At which strain along [001] under uniaxial stress does the transverse strain of Ta7WSi2C6 (Cm) come to 0.216 %, within 0.050 %? Calculations with MACE-MPA-0 in MACE are used to answer this. Calculations are available only at the following settings: -1.6, -0.8, +0.8 and +1.6 %.

The first setting tried is +0.8 %, and the value there is -0.240 %.

As the result to date is too low, and because a crystal that is stretched in one direction usually shrinks across it, the search moves to -0.8 %. This gives 0.249 %.

As this falls within the tolerance, the search is complete.